Aim: among 8 crystals of space group Pmmm, find one with a Fermi velocity of 2.713 ×10⁵ m/s, within 0.100 ×10⁵ m/s. Candidates are calculated one by one with LDA in SIESTA 5.4.2.

From earlier calculations, the candidates have the following values of volume per atom.

| candidate | volume per atom (Å³) |
|---|---|
| Ta2SiGe | 15.635 |
| TaRu2W | 14.783 |
| CaCuSO | 15.416 |
| TaAlCoRu | 13.333 |
| TaCoNiRu | 12.333 |
| ScNbGa2 | 16.386 |
| FeCoPtRh | 12.341 |
| TaCoAgRu | 13.779 |

Earlier results suggest a rule for crystals of space group Pmmm. Those with a larger volume per atom mostly show a higher Fermi velocity, and the next candidate is picked accordingly.

The search starts with TaRu2W, whose Fermi velocity comes out at 4.394 ×10⁵ m/s. That is too high, so next comes a crystal with a smaller volume per atom: TaAlCoRu, at 13.333 Å³. It gives 2.898 ×10⁵ m/s. Above the target, so the search moves to a smaller volume per atom. FeCoPtRh, with 12.341 Å³, gives 3.025 ×10⁵ m/s. For FeCoPtRh, the result moved away from the target rather than towards it. Volume per atom is therefore not the whole story. The search continues. Since the value is too high, TaCoNiRu is chosen for its smaller volume per atom of 12.333 Å³. Its result is 2.748 ×10⁵ m/s. That result meets the target of 2.713 ×10⁵ m/s, and the search stops after four runs.